Which share of Te replaced by Se gives Bi2Te2S (R-3m) the desired lattice parameter c

The goal is a lattice parameter c of 9.889 Å for Bi2Te2S (R-3m), within 0.030 Å. We vary the share of Te replaced by Se and calculate with PET-MAD-S 1.6+D3(BJ) in UPET. Calculations are available only at 0, 25, 50, 75 and 100 %.

The first run, at 50 %, gives 10.018 Å.

This exceeds the target. A single run gives no direction. At 25 %, the result is 10.213 Å.

A straight line through the last two points meets the target near 67 %. We take 75 %, the nearest setting, which gives 9.888 Å.

This value is close enough to 9.889 Å. The search is complete after three runs.